A wanted band gap for AlGaO3 (R-3) by adjusting the thickness of a film with (0001) faces

The aim is the thickness of a film with (0001) faces at which AlGaO3 (R-3) has a band gap of 5.156 eV, to within 0.050 eV. Calculations use PBE0@PBE in GPAW. Before these calculations, all structures had been relaxed with PBE. Only the settings 4.5, 8.9, 13.4 and 17.9 Å are available for calculation, and no values in between can be run.

A first run at 13.4 Å yields 6.057 eV.

Too high, but the direction is not yet clear from a single run. A second run at 8.9 Å gives 6.016 eV.

The step helped but fell short. Further on, at 4.5 Å, the result is 5.156 eV.

Since the result is within the tolerance, the search ends.